**Adjustment of the maximum zone-centre phonon frequency without LO shift of Sb2Te2Se (R-3m) by biaxial strain in the (0001) plane**

The following runs, performed with PBE+D3(BJ) in VASP, seek the biaxial strain in the (0001) plane that brings the maximum zone-centre phonon frequency without LO shift of Sb2Te2Se (R-3m) to 172.6 cm⁻¹, with a tolerance of 0.5 cm⁻¹. Calculations are available only at the following settings: 0, +1, +2 and +3 %.

The search begins at 0 %, where the result is 179.9 cm⁻¹.

At the extreme setting used first, the value was too high. This leaves only the settings on one side to be tried. The run at +1 % gives 176.3 cm⁻¹.

Linear estimation from the two latest results suggests a setting of about +2.0 %. The nearest one available, +2 %, returns 172.7 cm⁻¹.

This meets the target: at +2 % the value is 172.7 cm⁻¹, after three runs in total.